At which biaxial strain in the (001) plane does the density of ZrTiSe4 (I-4m2) reach 5.446 g/cm³, give or take 0.010 g/cm³? Calculations with LDA in Quantum ESPRESSO can answer that. The possible settings are 0, +1.5, +3 and +4.5 %. Runs at other values are not an option.

At 0 %, the first calculation comes out at 5.560 g/cm³.

With the current value too high, we can use a simple physical fact. Stretching a crystal usually lowers its density. Following this, the search moves to +3 % and obtains 5.353 g/cm³.

A straight line through the last two runs reaches the target at about +1.7 %. The nearest available setting is +1.5 %, which gives 5.449 g/cm³.

With this result inside the tolerance, the search is complete after three runs.